Calculations with MACE-MPA-0 in MACE are made one candidate at a time, to find which of 8 films that contain chromium has a surface energy of 1.877 J/m², within 0.080 J/m².

The table below lists the mean nearest-neighbour distance of each candidate, taken from earlier calculations.

| candidate | crystal structure | film | mean nearest-neighbour distance (Å) |
|---|---|---|---|
| TaCr3CN3(11-20) | P3m1 | 6.9 Å | 1.948 |
| KCrS2(11-20) | R-3m | 7.2 Å | 2.522 |
| CrSb2(101) | I4/mcm | 4.3 Å | 2.938 |
| CrFeSi2(001) | P2_1 | 9.0 Å | 2.298 |
| CrMo3N4(11-20) | P-6m2 | 4.2 Å | 1.993 |
| Cr3B4(100) | Immm | 7.2 Å | 1.897 |
| TiCr2WC2(110) | P4mm | 6.4 Å | 1.962 |
| HfTiCrN3(010) | Imm2 | 8.6 Å | 2.080 |

Earlier results for films that contain chromium show that those with a larger mean nearest-neighbour distance mostly have a lower surface energy, which helps guide the choice.

A calculation for HfTiCrN3(010) opens the search and yields 1.192 J/m².

Since the value is below the target, Cr3B4(100) follows, its mean nearest-neighbour distance of 1.897 Å being smaller. It returns 3.416 J/m².

By a linear estimate from the last two results, the target lies near a mean nearest-neighbour distance of 2.024 Å. The closest remaining candidate is CrMo3N4(11-20), at 1.993 Å, which yields 1.997 J/m².

After three runs, the search ends without a match. Judging by the results so far and the rule that steered the search, the crystal being sought should have a mean nearest-neighbour distance between 1.993 Å and 2.080 Å, yet none of the untried candidates falls in that range. The nearest result came from CrMo3N4(11-20), at 1.997 J/m².